Finding the pressure at which Ni3Cu3Sn2 (R3m) reaches a target lattice parameter a

The question is at which pressure the lattice parameter a of Ni3Cu3Sn2 (R3m) reaches 4.1801 Å, within 0.0020 Å. We answer it with WC calculations in SIESTA 5.4.2. The settings we can actually compute are 0, 1.5, 3, 4.5 and 6 GPa, and no others.

We start at 0 GPa and get 4.2178 Å. The current value is too high, and pressure usually shortens the lattice parameters. So the next run uses 3 GPa. The result is 4.1930 Å. A linear estimate through the last two runs points to about 4.6 GPa. We run the nearest setting, 4.5 GPa, and obtain 4.1808 Å. That is within the tolerance, so the search stops here.